Using AM05 in ABINIT, we look for the pressure at which the band gap of Ca3WO6 (R-3) comes to 3.47 eV, with a tolerance of 0.01 eV. Before these calculations, we relax the crystal structures with PBEsol. Only the settings 0, 4, 8 and 16 GPa are open to us for calculations.

We start at 0 GPa and obtain 3.37 eV.

I start at one end of the range, and the result falls short. This leaves settings on one side only. With 8 GPa, the value becomes 3.47 eV.

The search stops here, with two runs in total, because this value matches 3.47 eV closely enough.